**Setting the mean nearest-neighbour distance of WMo6C7 (P-6m2) by varying the biaxial strain in the (11-20) plane**

At which biaxial strain in the (11-20) plane does the mean nearest-neighbour distance of WMo6C7 (P-6m2) reach 2.1572 Å, within 0.0020 Å? Calculations with PBEsol in VASP answer this. Runs can only be done at -1.6, -0.8, 0, +0.8 and +1.6 %. Nothing in between is available.

The first run, at 0 %, gives 2.1829 Å.

So far the result is too high. It is known that stretching a crystal usually moves its atoms apart. This points to -0.8 % as the next setting, and it gives 2.1698 Å.

From a linear estimate through the last two points, the target lies near -1.57 %. The closest available setting, -1.6 %, yields 2.1569 Å.

This meets the tolerance, which ends the search after three runs.